The band gap of ZrS2 (CdI2 type) depends on the number of layers. The aim is a value of 0.794 eV, within 0.010 eV. The runs use LDA in GPAW. The crystal structures had been relaxed with PBE+D3(BJ) before these calculations. Calculations are available only at 1, 2, 3 and 5 layers.

The starting point is 3 layers. There the value is 0.751 eV. This value is too low. One run does not show which way to go. A second run is therefore made at 2 layers. It gives 0.788 eV. This value is close enough to the target. The search is complete.